Screening crystals that contain titanium by bulk modulus

9 crystals that contain titanium are candidates. Target bulk modulus: 136.7 GPa, within 5.0 GPa. Each is calculated in turn with PET-OMat-S in UPET 0.3.1.

Earlier calculations give the formation energy of each candidate:

```json
[
  {"candidate": "TiIrSi2 (Pmc2_1)", "formation energy (eV/atom)": -0.51},
  {"candidate": "Ti3CrCN3 (Pm)", "formation energy (eV/atom)": -1.02},
  {"candidate": "TiNbAl3Ni3 (R3m)", "formation energy (eV/atom)": -0.43},
  {"candidate": "Ti3CN2 (Immm)", "formation energy (eV/atom)": -1.51},
  {"candidate": "TiTa3Si2 (Fmm2)", "formation energy (eV/atom)": -0.61},
  {"candidate": "Ti2VC3 (Immm)", "formation energy (eV/atom)": -0.75},
  {"candidate": "TiTaSi2 (Pmc2_1)", "formation energy (eV/atom)": -0.62},
  {"candidate": "SrTiGa4 (P6/mmm)", "formation energy (eV/atom)": -0.29},
  {"candidate": "Ti2AlPt2P (R3m)", "formation energy (eV/atom)": -0.88}
]
```

Among crystals that contain titanium, a higher formation energy has mostly gone with a lower bulk modulus in earlier results. The choice follows this.

1. The first candidate, TiTaSi2, gives 174.1 GPa.
2. This is too high, so a crystal with a higher formation energy is taken next: TiNbAl3Ni3, whose formation energy is -0.43 eV/atom. It gives 139.4 GPa.

That meets the target. The search ends with this crystal after two runs.